This report follows a search among 8 crystals that contain tellurium. The target is a maximum zone-centre phonon frequency without LO shift of 328.0 cm⁻¹ within 3.0 cm⁻¹, and we calculate each candidate with PBE+D4 in CP2K 2026.2. For each candidate, the mean nearest-neighbour distance is already known from earlier calculations:

```
candidate  structure  mean nearest-neighbour distance (Å)
InTe             R3m                                2.827
CdHgTeS         Pmm2                                2.644
GaInTe2          R3m                                2.700
As2Te2Se         R3m                                2.784
GaTe           P-6m2                                2.558
In4TeSe2S       P3m1                                2.687
Sb2Te2Se        R-3m                                3.001
HgZnTe2          R3m                                2.702
```

The search relies on earlier results for crystals that contain tellurium, in which a larger mean nearest-neighbour distance mostly comes with a lower maximum zone-centre phonon frequency without LO shift.

1. We start with CdHgTeS, which gives 242.9 cm⁻¹.
2. The result is too low, so we move to a crystal with a smaller mean nearest-neighbour distance: GaTe, with 2.558 Å. It gives 327.7 cm⁻¹.

With this result the crystal matches 328.0 cm⁻¹, and the search stops after two runs.